The volume per atom of GaInO3 (R3c) was to be brought to 11.229 Å³, within 0.040 Å³, by choosing the biaxial strain in the (0001) plane. Each run used MACE-MPA-0 in MACE 0.3.16. Runs were possible only at -3, -1.5, 0, +1.5 and +3 %.

Run 1 was made at 0 % and gave 11.430 Å³.

The value so far was too high. Since stretching a crystal usually gives it more volume, the next run used -1.5 %, which gave 11.231 Å³. The tolerance was met at this point, and the search for 11.229 Å³ was complete.